# The maximum atomic spin moment of films with (10-10) faces and a search for a target value

Our candidates are 12 films with (10-10) faces. The goal is a maximum atomic spin moment of 3.7 μB, within 0.1 μB. Each calculation uses PBE in VASP 6.6.1 and covers one crystal. Earlier calculations give the mean nearest-neighbour distance of each candidate. Here they are.

| candidate | crystal structure | film | mean nearest-neighbour distance (Å) |
|---|---|---|---|
| FeSe(10-10) | wurtzite | 10.1 Å | 2.35 |
| CrSe(10-10) | NiAs type | 6.5 Å | 2.62 |
| Ti2Nb4C3(10-10) | – | 8 Å, Ti at the surface | 2.13 |
| ZnCo(10-10) | NiAs type | 9.0 Å | 2.47 |
| MnNiTe2(10-10) | P-3m1 | 3.5 Å | 2.68 |
| MnBi(10-10) | NiAs type | 14.9 Å | 2.83 |
| CoPd(10-10) | R-3m | 3.9 Å | 2.50 |
| NiPt(10-10) | R-3m | 5.5 Å | 2.54 |
| Co(10-10) | P6_3/mmc | 8.6 Å | 2.44 |
| MnTe(10-10) | NiAs type | 14.6 Å | 2.82 |
| FePd(10-10) | R-3m | 4.7 Å | 2.49 |
| CrAgO2(10-10) | R-3m | 4.4 Å | 1.94 |

We can lean on earlier results for films with (10-10) faces. In those, crystals with a larger mean nearest-neighbour distance mostly had a larger maximum atomic spin moment. The choice follows this trend. First up is CoPd(10-10), with a maximum atomic spin moment of 2.1 μB. That is too low. So next we pick a crystal with a larger mean nearest-neighbour distance: MnBi(10-10), at 2.83 Å. It gives 3.6 μB. It meets the target within the tolerance. We have found our crystal.